Searching films with (110) faces that contain phosphorus for one with a wanted electron affinity

I looked for a crystal with an electron affinity of 4.07 eV, within 0.04 eV, among 11 films with (110) faces that contain phosphorus, working through them one at a time with r2SCAN in VASP. Before these calculations, the structures were relaxed with PBEsol. Earlier calculations give the band gap for every candidate, and I have collected these in the following table.

| candidate | crystal structure | film | band gap (eV) |
|---|---|---|---|
| Al2SbP(110) | – | 9 Å, P at the surface | 1.0 |
| LiZnP(110) | – | 8 Å, Li at the surface | 1.6 |
| InP(110) | zinc blende | 10.4 Å | 1.3 |
| BP(110) | zinc blende | 9.6 Å | 0.8 |
| CdGeP2(110) | I-42d | 6.1 Å | 0.8 |
| LiZn2AgP2(110) | – | 8 Å, Ag at the surface | 0.8 |
| Al3P2N(110) | – | 12 Å, N at the surface | 1.0 |
| Al2AsP(110) | – | 8 Å, P at the surface | 1.5 |
| In2SbP(110) | – | 9 Å, P at the surface | 0.8 |
| Be5Sn5Sb6P4(110) | – | 11 Å, P at the surface | 0.2 |
| Al5As2P3(110) | – | 10 Å, As at the surface | 1.1 |

Earlier results for films with (110) faces that contain phosphorus show that those with a larger band gap mostly have a smaller electron affinity, and I used this to guide the choice.

1. I started with BP(110), whose electron affinity came out at 5.03 eV.
2. Being too high, the result pointed to a crystal with a larger band gap. That was InP(110), at 1.3 eV, with a result of 4.09 eV.

That matches 4.07 eV, so this crystal is the one the search was after.